Here the mean nearest-neighbour distance of ZnO (wurtzite) should come out at 2.1329 Å, within 0.0200 Å. The unknown is the share of O replaced by S. We search for it with PBEsol runs in Quantum ESPRESSO. The available settings are 0, 25, 50, 75 and 100 %. No others can be run.

To begin, we take 0 %. This yields 1.9694 Å. The first setting was the outermost one available. Its value was too low. So the remaining choices all lie on one side. We try 50 % next and obtain 2.0620 Å. On a straight line through the last two results, the target lies at about 88 %. At 100 %, the nearest available setting, we get 2.3184 Å. Fit a straight line to the last two points. It meets the target at about 64 %. So the next run is at 75 %, the nearest setting, and gives 2.1822 Å. The target of 2.1329 Å lies between the results for 50 % and 75 %. These are neighbouring settings. Neither result is within the tolerance. The closest is 75 %, at 2.1822 Å. A straight line between the two reaches the target at about 65 %.